Screening of films with (110) faces for electron affinity

Which of 12 films with (110) faces has an electron affinity of 2.8 eV, within 0.1 eV? To answer this, the electron affinity is calculated for one candidate at a time with PBE in ABINIT.

For each candidate, the band gap is known from earlier calculations and is given here.

| candidate | crystal structure | film | band gap (eV) |
|---|---|---|---|
| Na2Te(110) | – | 8 Å, Na at the surface | 1.85 |
| PbS(110) | rock salt | 8.5 Å | 1.40 |
| MgO(110) | rock salt | 9.0 Å | 2.05 |
| BaTe(110) | rock salt | 10.0 Å | 1.59 |
| SrH2(110) | fluorite | 10.4 Å | 1.46 |
| Li5I3Br2(110) | – | 11 Å, Br at the surface | 3.26 |
| AlP(110) | zinc blende | 5.8 Å | 0.42 |
| GaP(110) | zinc blende | 5.8 Å | 0.51 |
| Li5H2I3(110) | – | 11 Å, H at the surface | 2.71 |
| InN(110) | zinc blende | 5.4 Å | 0.59 |
| LiH(110) | rock salt | 8.5 Å | 3.22 |
| SnS(110) | Pnma | 5.7 Å | 0.97 |

Previous results show a trend within films with (110) faces: a larger band gap mostly goes with a smaller electron affinity. The search uses this to choose. For the first candidate, InN(110), the electron affinity comes out as 4.6 eV. This is too high, so a crystal with a larger band gap comes next: Na2Te(110), whose band gap is 1.85 eV. It gives 2.7 eV. With this value inside the tolerance, the search is complete after two runs.